At which biaxial strain in the (010) plane does the minimum direct gap of Zn2Sn2AsP3 (C2) reach 0.76 eV, within 0.01 eV? Calculations with PBEsol+U in VASP answer this. These calculations start from structures relaxed beforehand with PBEsol. The calculations can be done at -1, 0, +1 and +2 % only.

First, a run at 0 %. It gives 0.74 eV. The value is too low. A single run gives no direction, so we try +1 %. The result is 0.69 eV.

The last step went the wrong way. So the next run is at −1 %, on the other side. It gives 0.76 eV. The target of 0.76 eV is reached at −1 %, with 0.76 eV.